The question here is which of 11 sheets that contain tungsten has an ionisation energy of 5.21 eV, within 0.07 eV. The ionisation energy was calculated with LDA in VASP 6.6.1, for one candidate at a time.

The table below gives the mean nearest-neighbour distance for each candidate, as obtained in earlier calculations.

| candidate | form | mean nearest-neighbour distance (Å) |
|---|---|---|
| WSe2 | 2 layers | 2.515 |
| WS2 | turned 180°, S over W | 2.390 |
| W2SeS3 | single layer | 2.408 |
| WMo3Se2S6 | single layer | 2.400 |
| WMoSeS3 | single layer | 2.403 |
| W2MoTe6 | single layer | 2.694 |
| WO2 | single layer | 2.028 |
| WMoTe4 | single layer | 2.696 |
| W3MoS8 | single layer | 2.388 |
| WTe2 | single layer | 2.702 |
| WMoO4 | single layer | 2.014 |

For sheets that contain tungsten, earlier results indicate that the ionisation energy is mostly lower where the mean nearest-neighbour distance is larger. The choice of candidates follows this trend.

A first calculation for WS2 gives 5.51 eV. Too high a value calls for a larger mean nearest-neighbour distance. The next candidate is WSe2, at 2.515 Å, and it gives 5.21 eV. With this result, the crystal is identified after two runs.